Which of 9 crystals that contain bismuth has a shear modulus of 17.33 GPa, within 1.00 GPa? The shear modulus is calculated with PBEsol in VASP, one candidate at a time. From earlier calculations, the formation energy is known for every candidate:

| candidate | formation energy (eV/atom) |
|---|---|
| Al3Bi2As (P3m1) | −0.02 |
| BiVO4 (I4_1/a) | −2.05 |
| AuPd2Bi (Heusler) | −0.21 |
| Sr2Bi (I4/mmm) | −0.79 |
| NaBiS2 (R-3m) | −0.77 |
| Ga2In2Bi3As (Pmm2) | 0.02 |
| SrBi2O6 (P-31m) | −1.46 |
| CaMg2BiN (P4/mmm) | −0.76 |
| Sr2TaBiO6 (C2/m) | −2.64 |

For crystals that contain bismuth, earlier results indicate that the shear modulus is mostly lower where the formation energy is higher, which informs the choice of candidate.

1. The first candidate is SrBi2O6, with a shear modulus of 35.86 GPa.
2. AuPd2Bi follows, as its formation energy of −0.21 eV/atom is higher and the last result was too high. The result is 25.98 GPa.
3. Too high. Next comes Ga2In2Bi3As, whose formation energy is higher at 0.02 eV/atom, and it gives 17.80 GPa.

That value lies within the tolerance, and the search among crystals ends here after three runs.